Problem: find one of 16 crystals that contain nitrogen with a density of 12.88 g/cm³, allowing 0.40 g/cm³. Calculations use PBE in VASP 6.6.1, one candidate at a time.

The candidates and their known mean atomic masses:

```
candidate     structure  mean atomic mass (u)
LiSi3N2           P-6m2                 19.87
Ca2Zr2N          I4/mmm                 55.32
CaZr2N2           P-4m2                 50.11
SiGe2N2          I4/mmm                 40.27
Al2BN3             Imm2                 17.80
ZrZn6In3N5O5         P1                 48.90
Ta3N4             P-43m                 85.55
Hf7N              P-3m1                157.93
AlGa3N2           P-3m1                 44.03
HfN                Amm2                 96.25
Al3Si2N3          Pm-3m                 22.39
MgSn4N            F-43m                 85.53
ScAl2N3           P-3m1                 23.49
ZrAl2N3            P3m1                 31.20
Mg2GeN2          I4/mmm                 29.85
Al5C3N           P6_3mc                 20.55
```

Earlier results for crystals that contain nitrogen show that those with a higher mean atomic mass mostly have a higher density. This guides the choice of the next candidate.

1. The first run concerns CaZr2N2 and gives 4.12 g/cm³.
2. The result is below target, so a higher mean atomic mass is called for. Hf7N has 157.93 u and comes out at 13.13 g/cm³.

Since this agrees with the target 12.88 g/cm³, the crystal sought has been found.